## Selection from crystals of space group C2/m that contain silicon for a given density

Which of 15 crystals of space group C2/m that contain silicon has a density of 9.747 g/cm³, within 0.200 g/cm³? Density is calculated one candidate at a time with r2SCAN in VASP 6.6.1. Mean atomic mass is known for all candidates and listed here:

```
candidate   mean atomic mass (u)
ZrHfSi4                       64
ZrHfCo4Si4                    62
Ti2W3Si4                      84
Zn2Si2GeO8                    30
NbWSi4                        65
W2SiGeO8                      50
TaVSi4                        57
Zr2HfSiO8                     43
Pd3PtSi8                      62
VMoSi4                        43
BaSi2                         64
Co3NiSi8                      38
Cd3SiGe2N6                    50
Y4SiO8                        39
HfSiSn2O8                     48
```

The choice is guided by earlier results for crystals of space group C2/m that contain silicon: where the mean atomic mass is higher, the density is mostly higher.

1. First candidate: Zr2HfSiO8, density 6.290 g/cm³.
2. That is too low, so the next candidate has a higher mean atomic mass: NbWSi4, with 65 u. It gives 7.695 g/cm³.
3. The value lies below the target, and a candidate with a higher mean atomic mass is taken: Ti2W3Si4 (84 u), which gives 9.673 g/cm³.

This crystal lies within tolerance of the target, and the search is complete.